A density of 5.2 g/cm³ is wanted, within 0.1 g/cm³. The candidates are 9 crystals of space group R-3m that contain sulfur. Each is calculated in turn, with r2SCAN in VASP. The mean atomic mass is already known for each candidate. It is listed below.

| candidate | mean atomic mass (u) |
|---|---|
| Rb2CdSeSO6 | 44.6 |
| SnPb4Te3S2 | 139.4 |
| Al2CdSO3 | 35.2 |
| YSF | 46.7 |
| CuBiS2 | 84.2 |
| GeSb2S4 | 63.5 |
| KInS2 | 54.5 |
| InTlS2 | 95.8 |
| NaBiS2 | 74.0 |

For crystals of space group R-3m that contain sulfur, earlier results indicate that mean atomic mass and density mostly rise together. The candidates are chosen with this in mind.

First, YSF is calculated. The result is 4.0 g/cm³.

This is too low. So a crystal with a higher mean atomic mass is taken next: NaBiS2, with 74.0 u. It gives 5.2 g/cm³.

This crystal meets the requirement. The search is finished after two runs.